This section locates the biaxial strain in the (0001) plane at which the calculated volume per atom of VCu3SeS3 (R3m) equals 20.819 Å³, within 0.030 Å³. All runs use SevenNet-l3i5 in SevenNet. The accessible settings are restricted to 0, +0.75, +1.5 and +2.25 %.

Starting from 0 %, the calculation gives 20.403 Å³. +0.75 % is chosen next because the value is too low and stretching a crystal usually gives it more volume. This run gives 20.562 Å³.

Drawing a straight line through the last two results points to about +1.96 %. The run at +2.25 %, closest to this, gives 20.881 Å³. Between +0.75 % and +2.25 % the result crosses the target, so the run at +1.5 % follows, giving 20.720 Å³. No available setting meets the tolerance. The target 20.819 Å³ falls between the results for +1.5 % and +2.25 %, of which +2.25 % comes closest at 20.881 Å³, and a straight line between them reaches the target near +1.96 %.